Finding the strain along [010] under uniaxial stress at which Y2AlSi2 (Immm) reaches a given volume per atom

In this example, the strain along [010] under uniaxial stress is sought at which the volume per atom of Y2AlSi2 (Immm) reaches 20.11 Å³, within 0.02 Å³. The question is answered by calculations with PBEsol in VASP. Runs are restricted to a fixed set of settings, namely 0, +1.5, +3 and +4.5 %.

A value of 19.83 Å³ is found in the first run, which is made at 0 %.
A value that is too low has been obtained. As stretching a crystal usually gives it more volume, the next run is made at +1.5 %. This run yields 19.96 Å³.
The next setting is found with a straight line through the last two runs, which meets the target at about +3.2 %. At +3 %, the nearest setting available, a value of 20.11 Å³ is obtained.
This is within the tolerance, so the search is complete.